Setting the minimum direct gap of ZnS (zinc blende) by varying the biaxial strain in the (111) plane

We ask at which biaxial strain in the (111) plane the minimum direct gap of ZnS (zinc blende) reaches 2.01 eV, within 0.01 eV. We answer this with PBE calculations in VASP. Calculations are available only at -2, -1, 0, +1 and +2 %.

We start at -2 %. This gives 2.05 eV. At the edge of the available range, the first setting gives a value above the target. The search is thus restricted to one side. Setting -1 % is tried next and yields 2.04 eV. We draw a straight line through the last two results. It reaches the target at about +2.0 %. At +2 %, the nearest option, we obtain 1.79 eV.

The values at -1 % and +2 % lie on either side of the target. A run at +1 % in between yields 1.90 eV. A straight line through the last two runs reaches the target near 0.0 %. The nearest available setting is 0 %. It gives 2.01 eV. With this result inside the tolerance, the search stops.